Sought here is a crystal among 13 crystals that contain copper with a mean nearest-neighbour distance of 2.456 Å, within 0.030 Å. Values come from SevenNet-0 in SevenNet, one candidate at a time. Known values of mean atomic mass for the candidates are as follows.

```json
[
  {"candidate": "CuPd2Sn", "structure": "Heusler", "mean atomic mass (u)": 98.8},
  {"candidate": "NiCu", "structure": "CsCl type", "mean atomic mass (u)": 61.1},
  {"candidate": "LiCuAg", "structure": "Imma", "mean atomic mass (u)": 59.5},
  {"candidate": "Cu2GeO4", "structure": "I4_1/amd", "mean atomic mass (u)": 37.7},
  {"candidate": "CuSeCN", "structure": "P6_3mc", "mean atomic mass (u)": 42.1},
  {"candidate": "TiZnCu2Se4", "structure": "I-42m", "mean atomic mass (u)": 69.5},
  {"candidate": "NiCu2S3", "structure": "P-6m2", "mean atomic mass (u)": 47.0},
  {"candidate": "TiCu2Mo", "structure": "P-6m2", "mean atomic mass (u)": 67.7},
  {"candidate": "Co2Cu4PdPt", "structure": "P4mm", "mean atomic mass (u)": 84.2},
  {"candidate": "LiGa2CuS4", "structure": "I-42m", "mean atomic mass (u)": 42.3},
  {"candidate": "NdCuO3", "structure": "cubic perovskite", "mean atomic mass (u)": 51.2},
  {"candidate": "In2NiCu2Au", "structure": "P3m1", "mean atomic mass (u)": 102.1},
  {"candidate": "CdCu3S4", "structure": "P3m1", "mean atomic mass (u)": 53.9}
]
```

The choice is guided by earlier results for crystals that contain copper: where the mean atomic mass is higher, the mean nearest-neighbour distance is mostly larger too.

1. A first calculation, for TiCu2Mo, returns 2.672 Å.
2. That is too high, so a crystal with a lower mean atomic mass is next: NdCuO3, whose mean atomic mass is 51.2 u. It gives 2.076 Å.
3. Linear estimate: a mean atomic mass near 61.7 u. The closest remaining candidate is NiCu at 61.1 u, which yields 2.451 Å.

The search ends here, after three runs: this crystal meets the target, 2.456 Å.